**Finding the biaxial strain in the (0001) plane that gives WP (WC type) the density of states near the Fermi level we want**

We run CP2K with PBE on WP (WC type) and change the biaxial strain in the (0001) plane until the density of states near the Fermi level lands on 0.388 states/eV per atom, within 0.007 states/eV per atom. The runs are limited to -3, -1.5, 0, +1.5 and +3 %, and nothing in between.

Running first at -3 %, we get 0.350 states/eV per atom. Starting at an end of the range, we get a value that is too low. That leaves one direction to search in. -1.5 % comes next and gives 0.365 states/eV per atom. If we draw a straight line through the last two points, it reaches the target near +0.8 %. We run the closest available setting, +1.5 %, and get 0.430 states/eV per atom. Fitting a straight line to the last two results, we land at roughly -0.4 %. The closest setting is 0 %, and there we get 0.392 states/eV per atom. That is within the tolerance, so we stop here after four runs.